Finding the biaxial strain in the (0001) plane that gives BiSbTeSe2 (R3m) the wanted band gap

The question addressed here is at which biaxial strain in the (0001) plane the band gap of BiSbTeSe2 (R3m) reaches 0.457 eV, within 0.008 eV, and calculations with GPAW at the revPBE+D3 level are used to answer it. It should be kept in mind that the available settings are limited to -1.5, -0.75, 0, +0.75 and +1.5 %.

The search begins at 0 %, where the result is 0.394 eV.
This value is too low, and since a single run cannot show which direction to take, a second run is made at -0.75 %, giving 0.432 eV.
A straight line through the last two runs reaches the target at about -1.24 %, and the nearest available setting, -1.5 %, gives 0.472 eV.
The target of 0.457 eV falls between the results for -1.5 % and -0.75 %, two neighbouring settings, and since neither is within the tolerance, the search concluded without a match. The closest result is that of -1.5 %, at 0.472 eV, while a straight line between the two points meets the target at about -1.22 %.